The biaxial strain in the (001) plane at which the mean nearest-neighbour distance of Sc2InN3 (C2/m) reaches 2.189 Å, within 0.001 Å, is sought. It is determined by calculations with LDA in VASP. Only the settings -2.4, -1.6, -0.8 and 0 % can be used for runs.

The initial run is carried out at 0 % and gives 2.204 Å. Because stretching a crystal usually moves its atoms apart, a value that is too high indicates on which side the search should continue. Accordingly, -1.6 % is tried next, and 2.189 Å is obtained. The target of 2.189 Å is thus reached within the tolerance, and the search ends here.